The question here is at which pressure the volume per atom of ZnPbSeS (P4/mmm) reaches 22.384 Å³, within 0.100 Å³. I answer it with calculations using PBE in CP2K. Runs are possible only at the following settings: 0, 2, 4 and 6 GPa.

The first run, at 2 GPa, gives 23.056 Å³.

The value so far is too high. Since pressure lowers the volume per atom, the next run moves to 4 GPa, which gives 22.398 Å³.

The result is within the tolerance, so no further runs are needed. The search took two runs in total.